The question was at which biaxial strain in the (0001) plane the volume per atom of AlIn4Sb3P2 (R3m) came to 30.28 Å³, within 0.05 Å³. This was answered by PBEsol calculations in VASP 6.6.1. Runs were possible only at 0, +0.75, +1.5 and +2.25 %.

The series began at 0 %, with a result of 29.69 Å³.

Since the value was too low and stretching a crystal usually gives it more volume, the setting was moved to +1.5 %. That run gave 30.31 Å³. The run at +1.5 % gave 30.31 Å³, which met the target of 30.28 Å³. This took two runs.